## The in-plane stress of Al7InN8 (P3m1) as a function of biaxial strain in the (10-10) plane

This exercise finds the biaxial strain in the (10-10) plane giving Al7InN8 (P3m1) an in-plane stress of -7.659 GPa, within 0.700 GPa. All runs are PBEsol calculations in VASP 6.6.1. The choice of settings is limited to -2, -1, +1 and +2 %.

We start at +2 % and obtain 7.235 GPa. So far the result is too high. We know that more stretching needs more tensile stress. This points to +1 % as the next setting, which gives 3.690 GPa. Fitting a straight line to the last two results puts the target near -2.2 %. The run at -2 %, the nearest setting, gives -7.726 GPa. This falls within the tolerance. The search is complete after three runs.